Tuning the volume per atom of V (bcc) through the pressure

Which pressure gives V (bcc) a volume per atom of 12.676 Å³? A result within 0.030 Å³ counts as a hit. Runs are made with SCAN in GPAW 26.7.0. The runs are limited to 0, 2.5, 5, 7.5 and 10 GPa.

At 0 GPa, the first run gives 13.265 Å³. Our value is too high. It is known that pressure lowers the volume per atom. This points to 2.5 GPa as the next setting. With 2.5 GPa, the value is 13.103 Å³. A linear estimate from the last two runs points to about 9.1 GPa. We take the nearest setting, 10 GPa. The result is 12.665 Å³. The tolerance is met. The search took three runs in total.